Choice of the pressure for a wanted lattice parameter c in ZnS (P6_3mc)

The pressure is sought at which the lattice parameter c of ZnS (P6_3mc) reaches 18.363 Å, within 0.020 Å. This is answered by calculations with r2SCAN+D4 in the unnamed code. Runs are possible only at 0, 1.5, 3 and 4.5 GPa.

The first run is made at 0 GPa. It gives 18.622 Å. 1.5 GPa is chosen next. The reason is that the current value is too high and pressure usually shortens the lattice parameters. The run at 1.5 GPa gives 18.514 Å. The target is placed at about 3.6 GPa by a straight line through the last two runs. The run at 3 GPa, the nearest setting, gives 18.414 Å. The target is approached but not reached. A run further on, at 4.5 GPa, gives 18.322 Å. The target of 18.363 Å is bracketed by 3 GPa and 4.5 GPa. These settings are neighbours, so nothing lies between them. Neither result is within the tolerance. 4.5 GPa gives the closest value, 18.322 Å. The estimate from a straight line between the two is about 3.8 GPa.